At which biaxial strain in the (001) plane does the density of SnSiO4 (C222_1) reach 3.626 g/cm³, to within 0.010 g/cm³? We answer this with PBEsol calculations in VASP 6.6.1. We can run the calculations at -2, -1, 0, +1 and +2 %, and at no other settings.

At 0 %, the first result is 3.591 g/cm³.

Our value is too low. It is known that stretching a crystal usually lowers its density. Following that, we try -2 % and obtain 3.715 g/cm³.

A straight line through the two latest results hits the target at about -0.6 %. The closest setting is -1 %, with a result of 3.651 g/cm³.

Neither -1 % nor 0 % gives a result within the tolerance, although the target of 3.626 g/cm³ lies between them and no setting lies between the two. Of these, -1 % is closest, with 3.651 g/cm³. Drawing a straight line between the two results, the target would be reached at about -0.6 %.